The biaxial strain in the (0001) plane is varied until the effective hole mass of AlN (wurtzite) lies within 0.02 mₑ of 0.72 mₑ. The effective hole mass is obtained with PBE in SIESTA 5.4.2. Only the settings -2, -1, 0, +1 and +2 % are available for calculation.

Starting at +2 %, the result is 0.61 mₑ.

A value that is too low at the end of the range leaves only one direction open. This was the case for the first run. The next run used 0 %. The calculation gave 0.64 mₑ.

A larger step in the same direction is needed. The run at -1 % gives 0.65 mₑ.

The direction was right, but the step was short. At -2 %, further on, the result is 0.76 mₑ.

Between -2 % and -1 % there is no further setting to try. The results for these two settings enclose the target of 0.72 mₑ. Neither is close enough to it. The best available choice is -2 %, which gives 0.76 mₑ. A linear estimate puts the target at about -1.6 %.

The table below lists all runs described above in the order in which they were made.

```json
[
  {"strain (%)": 2, "hole mass (mₑ)": 0.61},
  {"strain (%)": 0, "hole mass (mₑ)": 0.64},
  {"strain (%)": -1, "hole mass (mₑ)": 0.65},
  {"strain (%)": -2, "hole mass (mₑ)": 0.76}
]
```